Which biaxial strain in the (0001) plane gives the wanted in-plane stress for In2Ni3Cu (P-6m2)

The task is to find the biaxial strain in the (0001) plane at which the in-plane stress of In2Ni3Cu (P-6m2) reaches -1.259 GPa, within 0.200 GPa. Calculations with SevenNet-l3i5 in SevenNet 0.13.0 answer it. The search is limited to -1, -0.5, +0.5 and +1 %. Runs cannot be made at any other setting.

The opening run uses -1 %. It yields -2.383 GPa.

So far the result is too low. Since more stretching needs more tensile stress, the search moves to +0.5 %. That run gives 1.072 GPa.

The last two runs suggest, on a straight line, a setting of about -0.51 %. The nearest available one is -0.5 %. At -0.5 %, the value is -1.156 GPa.

The result meets the target of -1.259 GPa within the tolerance. The search stops after three runs.

This table repeats each run described above. The rows keep the original order.

| strain (%) | in-plane stress (GPa) |
|---|---|
| -1 | -2.383 |
| 0.5 | 1.072 |
| -0.5 | -1.156 |